# Searching crystals with the rock-salt structure for a target elastic constant C12

Here, 8 crystals with the rock-salt structure are candidates. One of them should have an elastic constant C12 of 69.68 GPa, within 3.00 GPa. The candidates are calculated one by one with PW91, using SIESTA. Earlier work provides volume per atom for each candidate, as listed in the following table.

```
candidate,volume per atom (Å³)
MgTe,27.1
ZrAs,20.7
LaN,18.9
KF,19.7
SnO,17.0
CsF,27.8
RbF,23.3
TiN,9.6
```

Earlier results are available for crystals with the rock-salt structure. They show that those with a larger volume per atom mostly have a lower elastic constant C12, and the candidates are chosen accordingly.

A first calculation is made for MgTe. It gives 22.36 GPa.

The result is too low. A smaller volume per atom is therefore sought. ZrAs is chosen (20.7 Å³), and it gives 36.20 GPa.

The value is too low. The next candidate, SnO, has a smaller volume per atom (17.0 Å³). For it, 68.75 GPa is obtained.

The crystal sought has therefore been found.